Calculations with LDA in Quantum ESPRESSO are used to find the pressure at which the minimum optical phonon frequency of BaZrO3 (cubic perovskite) equals 105 cm⁻¹ to within 1 cm⁻¹. Runs can only be made at the following settings: 0, 1.5, 3 and 4.5 GPa.

The first run, at 0 GPa, gives 101 cm⁻¹. With 1.5 GPa, the next run gives 105 cm⁻¹. This follows from the first run, which used the outermost setting and returned a value that was too low, so only one side of the range was left to search. This agrees with the target within tolerance, which ends the search.